We want to know at which pressure the minimum optical phonon frequency of Sn3Se2S (P-3m1) comes to 56.5 cm⁻¹, allowing a deviation of 2.0 cm⁻¹. Calculations with PBEsol in GPAW give the answer. The set of allowed settings is limited to 0, 1.5, 3 and 4.5 GPa.

The first run, at 0 GPa, gives 38.9 cm⁻¹. The first run used a setting at one end of the range, and its value came out too low. Only settings on one side remain, so the next run uses 1.5 GPa. It gives 57.6 cm⁻¹. This is within the tolerance, so the search ends after two runs.